Our question is which of 9 crystals of space group P4/mmm has a volume per atom equal to 13.0 Å³, within a tolerance of 0.7 Å³. We answer it by calculating one candidate at a time, with PBEsol in VASP 6.6.1. We already know the mean atomic mass of all candidates. It is listed below.

| candidate | mean atomic mass (u) |
|---|---|
| Sn2Pb2TeSe3 | 127.0 |
| BaSr2Ge3O9 | 45.0 |
| Ta2Al5Rh | 75.0 |
| Mn2NiPt | 90.9 |
| NaBiTe2 | 121.8 |
| Mg4Sb2Se | 60.0 |
| Sr2LaNbO6 | 50.3 |
| Ba3Hf2SnO9 | 68.8 |
| Sr3HfTi2O9 | 45.4 |

It helps to know a trend seen in earlier results for crystals of space group P4/mmm: a higher mean atomic mass usually comes with a larger volume per atom. We rely on this trend when picking candidates.

Our starting candidate is Sr2LaNbO6, whose volume per atom is found to be 15.8 Å³. The result lies above the target. We therefore turn to BaSr2Ge3O9, which has a lower mean atomic mass of 45.0 u, and obtain 11.3 Å³. If we draw a straight line through the last two results, we expect the target near a mean atomic mass of 47.0 u. The closest remaining crystal is Sr3HfTi2O9 (45.4 u), which yields 12.5 Å³. This crystal therefore meets the target of 13.0 Å³, and the search is complete. It took three runs.